**Finding the biaxial strain in the (11-20) plane that gives Mg2PBr (R3m) the wanted minimum direct gap**

The goal is a minimum direct gap of 0.18 eV for Mg2PBr (R3m), with a tolerance of 0.01 eV, and the setting we vary is the biaxial strain in the (11-20) plane. Each run is a PBE calculation in GPAW. We can only run the calculation at a fixed set of settings, namely -3, -2, -1 and 0 %.

At 0 %, the first calculation comes out at 0.33 eV. So the opening run was at the edge of the range, and it gave too high a value. There is no room to go further out, which means every remaining candidate is on one side. We take -2 % next and get 0.22 eV. Using a straight line through the two latest runs, we'd expect the target at about -2.7 %. We run the nearest setting, -3 %, and get 0.18 eV. That meets the target of 0.18 eV within the tolerance. The search took three runs in total.